The task is to find the biaxial strain in the (010) plane at which LuGaAsP (Pmm2) has a mean nearest-neighbour distance of 2.513 Å, to within 0.002 Å. The calculations use PET-OMat-S in UPET. We can only run the calculation at the following settings: -1.6, -0.8, 0, +0.8 and +1.6 %.

At +1.6 %, the starting point, the result is 2.541 Å. At this point the value is too high. Recall that stretching a crystal usually moves its atoms apart. Following this, we move to 0 %, which gives 2.521 Å. A straight line through the last two runs reaches the target at about -0.64 %. The nearest setting available is -0.8 %, and it gives 2.513 Å. That is within the tolerance, and the search ends here.